## Exercise: screening films that contain silicon for a target ionisation energy

Our target is an ionisation energy of 5.820 eV, with a tolerance of 0.100 eV. The candidates are 11 films that contain silicon. We compute their ionisation energies one by one with WC in GPAW. The geometries used here come from an earlier relaxation with PBE.

The table lists the band gap of each candidate. These values come from earlier calculations.

| candidate | crystal structure | film | band gap (eV) |
|---|---|---|---|
| Si2GeN4(010) | P2_1/m | 7.5 Å | 0.925 |
| SiGe4(100) | C2/m | 17.4 Å, H-capped | 0.551 |
| MgSiO3(001) | – | 7 Å, O at the surface | 3.287 |
| Si3N4(0001) | P6_3/m | 4.4 Å | 1.241 |
| SiO2(10-10) | R32 | 9.3 Å | 4.361 |
| Si5S2O8(0001) | – | 9 Å, S at the surface | 2.849 |
| SiC(10-10) | P6_3mc | 8.1 Å, H-capped | 2.664 |
| Mg3Si3Se2O7(001) | – | 7 Å, Se at the surface | 0.974 |
| SnSiO4(100) | – | 9 Å, O at the surface | 1.661 |
| Si2GeC(100) | Pmn2_1 | 3.4 Å | 0.804 |
| CdSiN2(11-20) | R3m | 9.5 Å | 0.333 |

Earlier results give us a guide for films that contain silicon. The band gap and the ionisation energy mostly rise together in them. So a larger band gap points to a higher ionisation energy.

Step 1: calculate CdSiN2(11-20). The result is 5.087 eV. The result falls short of the target. The next candidate should have a larger band gap. We take Si3N4(0001), whose band gap is 1.241 eV, and obtain 5.887 eV. That is close enough to 5.820 eV. This crystal is our answer.